Here we look for a crystal among 12 crystals of space group P-1 with a formation energy of -2.0600 eV/atom, within 0.0800 eV/atom, calculating the formation energy with PBE in VASP 6.6.1 candidate by candidate.

From earlier calculations, the candidates have the following values of volume per atom.

| candidate | volume per atom (Å³) |
|---|---|
| NiPdH4S2O10 | 11.1 |
| Li3ScMo2As2O14 | 12.4 |
| Sr5P3O12 | 12.6 |
| YScN2 | 13.2 |
| Li3MnGe4 | 16.5 |
| Mg10ZnCdO12 | 10.0 |
| TiTlAsSe5 | 30.9 |
| TaNbMo2O8 | 10.9 |
| Sc8AlInN10 | 11.4 |
| BaFe2P3 | 19.9 |
| CaCd3C4O12 | 12.5 |
| TaNbRe2Si8 | 13.9 |

The choice here is guided by earlier results for crystals of space group P-1, where a larger volume per atom has mostly come with a higher formation energy.

1. The search starts with NiPdH4S2O10, which gives -1.0587 eV/atom.
2. Since the result is above the target, a crystal with a smaller volume per atom comes next. Mg10ZnCdO12, at 10.0 Å³, gives -2.4379 eV/atom.
3. That is too low, so the next candidate has a larger volume per atom: TaNbMo2O8, with 10.9 Å³. It gives -2.0728 eV/atom.

That matches -2.0600 eV/atom within the tolerance, so this crystal is the one sought, found after three runs.